Using UPET with PET-OMat-S+D3(BJ), we calculate the elastic constant C11 of one candidate at a time until one of the 13 crystals of two elements comes within 4.0 GPa of 50.6 GPa.

From earlier calculations we already know the volume per atom of every candidate. These values are collected in the following table.

| candidate | structure | volume per atom (Å³) |
|---|---|---|
| Bi3Sb5 | R3m | 32.1 |
| ZnO | zinc blende | 12.1 |
| AlSe | P6_3mc | 24.6 |
| ZrS2 | CdI2 type | 21.8 |
| SnI4 | P-43m | 45.0 |
| CdP2 | I4_122 | 22.0 |
| CdS | zinc blende | 25.2 |
| In2Te5 | I4/m | 33.5 |
| Ga2S3 | P-3m1 | 18.7 |
| InSe | R3m | 29.3 |
| ZrSe2 | CdI2 type | 24.4 |
| Ag2S | antifluorite | 19.2 |
| MgTe2 | Pa-3 | 28.4 |

The search is guided by a trend seen in earlier results for crystals of two elements, where a larger volume per atom mostly goes with a lower elastic constant C11.

1. The search starts at ZrS2, and the elastic constant C11 we obtain is 126.8 GPa.
2. The result is above the target, so the next candidate should have a larger volume per atom. We take In2Te5, whose volume per atom is 33.5 Å³, and get 48.2 GPa.

That is within the tolerance, so this crystal is the one we wanted.